**Which biaxial strain in the plane normal to [001] gives W (bcc) the volume per atom we want?**

For W (bcc), the aim is a volume per atom of 16.31 Å³, within 0.04 Å³. The question is what biaxial strain in the plane normal to [001] gets there, and PBEsol calculations in the unnamed code answer it. Runs are possible at -3, -2.5, -1.5, -1, -0.5, 0, +1.5, +2.5 and +3 %, and at no other settings.

At -1.5 %, the starting point, the result is 15.41 Å³. The result so far is too low, and physics points the way: stretching a crystal usually gives it more volume. Moving accordingly to -0.5 % gives 15.60 Å³. By a linear estimate from the last two runs, the target lies near +3.24 %. The run at +3 %, the nearest setting available, gives 16.28 Å³. This lands close enough to the target of 16.31 Å³, and the search stops there.